Crystals that contain indium screened by effective hole mass

The question is which of 9 crystals that contain indium reaches an effective hole mass of 2.35 mₑ to within 0.10 mₑ. Candidates are calculated one after another with r2SCAN in the unnamed plane-wave code. The structures used here come from an earlier relaxation carried out with PBE.

Earlier calculations give the following values of band gap for the candidates.

| candidate | structure | band gap (eV) |
|---|---|---|
| Al5Ga4In3As12 | P1 | 1.04 |
| ScInO3 | P-3m1 | 1.11 |
| Al3GaIn4O12 | R3 | 2.77 |
| MgAlInO4 | R3m | 3.06 |
| AlGa2In2As2P3 | Cm | 1.13 |
| Ga2In3As2P3 | Cm | 0.60 |
| AlGa2In3N6 | Cm | 0.92 |
| InAuS3 | C2/c | 0.66 |
| Sc3In2N5 | C2/m | 2.00 |

Earlier results for crystals that contain indium show that those with a larger band gap mostly have a larger effective hole mass. This guides the choice of candidates.

1. First to be calculated is InAuS3, with 1.71 mₑ.
2. Too low. Moving to a larger band gap, the search takes ScInO3, whose band gap is 1.11 eV, and obtains 2.39 mₑ.

The result matches the target of 2.35 mₑ, so this crystal is the one looked for, found after two runs.